Screening crystals of space group R3m for a target shear modulus

Among 16 crystals of space group R3m, the search looks for one with a shear modulus of 53.55 GPa, within 4.00 GPa. Each candidate is calculated separately with PET-OMAD-S+D3(BJ) in UPET 0.3.1. For each candidate, the mean nearest-neighbour distance is already known from earlier calculations:

```json
[
  {"candidate": "As2Te2S", "mean nearest-neighbour distance (Å)": 2.7007},
  {"candidate": "Mg2Cd2TeS3", "mean nearest-neighbour distance (Å)": 2.4824},
  {"candidate": "Bi2TeSeS", "mean nearest-neighbour distance (Å)": 2.8594},
  {"candidate": "Al2AsP", "mean nearest-neighbour distance (Å)": 2.3713},
  {"candidate": "AlIn4As5", "mean nearest-neighbour distance (Å)": 2.5530},
  {"candidate": "AsPTe2Se", "mean nearest-neighbour distance (Å)": 2.7103},
  {"candidate": "Y2Al2Ga3N7", "mean nearest-neighbour distance (Å)": 2.1424},
  {"candidate": "AlB3Sb3As", "mean nearest-neighbour distance (Å)": 2.2240},
  {"candidate": "BiSbTe2S", "mean nearest-neighbour distance (Å)": 2.9245},
  {"candidate": "YAl2InN4", "mean nearest-neighbour distance (Å)": 2.1642},
  {"candidate": "AlIn4Sb3P2", "mean nearest-neighbour distance (Å)": 2.6179},
  {"candidate": "Zn5Te2Se2S", "mean nearest-neighbour distance (Å)": 2.4170},
  {"candidate": "InSb3S6", "mean nearest-neighbour distance (Å)": 2.6420},
  {"candidate": "Zn7Se3S4", "mean nearest-neighbour distance (Å)": 2.3255},
  {"candidate": "BiSb3S6", "mean nearest-neighbour distance (Å)": 2.6917},
  {"candidate": "ScSbSe3", "mean nearest-neighbour distance (Å)": 2.6824}
]
```

In crystals of space group R3m, the shear modulus is mostly lower when the mean nearest-neighbour distance is larger, as earlier results show. The search uses this trend to pick candidates. The search starts with AlIn4As5, which gives 26.50 GPa. Too low. The next candidate, Al2AsP, has a smaller mean nearest-neighbour distance of 2.3713 Å and gives 38.38 GPa. To raise the result, the search moves to a smaller mean nearest-neighbour distance, choosing AlB3Sb3As (2.2240 Å). Its result is 51.07 GPa. The result is close enough to the target, and the search stops at this crystal.